## ZrHf2TiO8 (P-4m2): finding the biaxial strain in the (001) plane that gives a target minimum direct gap

We sought the biaxial strain in the (001) plane at which the minimum direct gap of ZrHf2TiO8 (P-4m2) reaches 2.375 eV, within 0.006 eV. The minimum direct gap was calculated with LDA in GPAW. Only 0, +0.8, +1.6 and +2.4 % are available as settings for the runs.

We started at 0 %. This gives 2.482 eV. The result of the first run was too high. That run used a setting at the end of the range, so only one side was left to search. With +0.8 %, the value was 2.437 eV. The linear estimate is +1.90 %. The nearest setting we can use is +1.6 %. It gives 2.401 eV. From a straight line through the last two results, the target lies at about +2.18 %. At +2.4 %, the closest setting, the value is 2.371 eV. This lies within the tolerance, which ends the search after four runs.